Calculations with PBEsol in GPAW 26.7.0 are used to find the thickness of a film with (110) faces at which InAs (zinc blende) has an ionisation energy of 4.87 eV, within 0.01 eV. Calculations can be carried out at 4.3, 8.6, 12.9 and 17.2 Å and at no other settings.

At 8.6 Å, a value of 4.92 eV is obtained in the first run.

The value lies above the target. To establish the direction, a further run is made at 12.9 Å, which gives 4.87 eV. The tolerance is met, and the search is concluded after two runs.